The task is to find, among 12 films that contain nitrogen, a crystal whose minimum direct gap is 1.4 eV within 0.1 eV. I run PBEsol in Quantum ESPRESSO for one candidate after another. Here is the mean nearest-neighbour distance of each candidate, as known from previous calculations.

| candidate | crystal structure | film | mean nearest-neighbour distance (Å) |
|---|---|---|---|
| BaCSNCl(010) | P2_1/m | 9.1 Å | 1.951 |
| YAl2InN4(11-20) | R3m | 6.3 Å | 2.015 |
| GaN(110) | zinc blende | 7.9 Å | 1.902 |
| ZnSiN2(100) | Pna2_1 | 10.5 Å | 1.764 |
| AlIn3N4(11-20) | P3m1 | 3.4 Å | 1.948 |
| MgGeN2(100) | Pna2_1 | 13.7 Å | 1.877 |
| SrZnNF(100) | P4/nmm | 5.5 Å | 2.149 |
| Sc3InN4(11-20) | R-3m | 8.0 Å | 2.137 |
| Al2GaP2N(010) | – | 12 Å, N at the surface | 2.164 |
| Sc3Al2N5(001) | Immm | 7.6 Å | 2.054 |
| MgTiIn2N4(11-20) | P-6m2 | 7.0 Å | 2.008 |
| In4AsP2N(11-20) | R3m | 4.0 Å | 2.343 |

Earlier results for films that contain nitrogen show that those with a larger mean nearest-neighbour distance mostly have a smaller minimum direct gap. I use this to choose the next candidate. The first candidate is SrZnNF(100), and its minimum direct gap comes out as 0.8 eV. Too low. The next candidate should have a smaller mean nearest-neighbour distance, so I pick YAl2InN4(11-20) (2.015 Å), which gives 0.5 eV. Against the rule of thumb, YAl2InN4(11-20) takes me further from the target. The mean nearest-neighbour distance alone does not decide the result, and I go on. I need a higher value, so I go to a crystal with a smaller mean nearest-neighbour distance. For MgGeN2(100), with 1.877 Å, I get 1.5 eV. With this result I have found the crystal I was looking for.